**Matching a target band gap within a set of crystals that contain selenium**

We have 11 crystals that contain selenium and want the one with a band gap of 2.253 eV, allowing 0.060 eV. The band gap is calculated with HSEsol in VASP 6.6.1 for one candidate at a time. The atomic positions and cell shapes were relaxed with PBE first. The table below lists the mean atomic mass of each candidate, which is already known.

\begin{tabular}{lr}
\hline
candidate & mean atomic mass (u) \\
\hline
Sb2Te2Se (Cm) & 115.54 \\
Zn3Be2Te3SeS (Pm) & 70.80 \\
Hf3TiSe8 (P-4m2) & 101.26 \\
Sc3CuTeSeS3 (P-6) & 55.69 \\
K2Li2GeSe4 (Fddd) & 53.40 \\
Zn2TeSe (P3m1) & 84.33 \\
ZnCdTeSe (P3m1) & 96.09 \\
Sb2Te2Se (P2\_1/m) & 115.54 \\
In2CdSe4 (Aem2) & 93.99 \\
Zn3Te2Se (Cmc2\_1) & 88.39 \\
ZnSe (wurtzite) & 72.18 \\
\hline
\end{tabular}

Among crystals that contain selenium, earlier results show the band gap mostly falling as the mean atomic mass rises: a higher mean atomic mass usually means a smaller band gap. This guides the search.

1. Our first run is for Hf3TiSe8, which gives 0.701 eV.
2. We need a higher result, which points to a lower mean atomic mass. Sc3CuTeSeS3, with 55.69 u, gives 1.763 eV.
3. The value is too low, so we choose K2Li2GeSe4, which has a lower mean atomic mass of 53.40 u. The calculation gives 2.236 eV.

The result is within the tolerance, and this crystal is the one the search was after.